Locating the strain along [001] under uniaxial stress at which Ga4Bi2SbP (I-42m) attains a given volume per atom

Using VASP with PBEsol, we determine the strain along [001] under uniaxial stress at which the volume per atom of Ga4Bi2SbP (I-42m) comes to 27.84 Å³, allowing a tolerance of 0.02 Å³. Runs are limited to 0, +1.5, +3 and +4.5 %, and no intermediate settings are available.

We begin at 0 %, which gives 27.54 Å³. So far the value is too low. It is known that stretching a crystal usually gives it more volume. The search therefore moves to +1.5 %, which gives 27.69 Å³. A linear estimate from the last two results places the target near +3.0 %. We therefore run at +3 %, the closest available setting, and obtain 27.84 Å³. With this, the target of 27.84 Å³ is met within the tolerance, and the search stops here.